Goal: the pressure at which the volume per atom of TaNb2V2N5 (R3m) reaches 10.01 Å³, within 0.01 Å³. Calculations with PBE in VASP 6.6.1 answer this. Only the settings 0, 2, 4, 6 and 8 GPa are available for runs.

The first run, at 2 GPa, gives 9.94 Å³.

The value so far is too low. Since pressure lowers the volume per atom, the next run used 0 GPa, which gave 10.01 Å³.

That lies within tolerance of the target of 10.01 Å³. The search ends after two runs.